Using PBE in GPAW 26.7.0, we look for the biaxial strain in its plane that brings the maximum zone-centre phonon frequency without LO shift of Sb2TeSe2 (single layer) to 189.22 cm⁻¹, within 1.00 cm⁻¹. What we have to work with is a fixed set of settings, namely -1.5, 0, +1.5 and +3 %.

The first run is at +1.5 %, and it comes out at 182.86 cm⁻¹.
That is too low, and from a single run we can't tell which way to move, so the second run goes at +3 %. It gives 176.25 cm⁻¹.
From the last two runs, a straight line suggests about +0.1 %. So 0 % is next, being the nearest we have, and it comes out at 189.55 cm⁻¹.
That is close enough, and with three runs made the search is finished.